The aim here is to find the pressure at which NbRuN2 (P4/mmm) has a lattice parameter a of 3.0677 Å to within 0.0020 Å. We address this with PBE in the unnamed code. Runs are available at 0, 3, 6, 9 and 12 GPa and at no other settings.

Beginning at 9 GPa, we find 3.0765 Å. The value so far is too high. Since pressure usually shortens the lattice parameters, the next run moved to 12 GPa, which gave 3.0673 Å. This is within the tolerance of the target value, so the search ends here after two runs.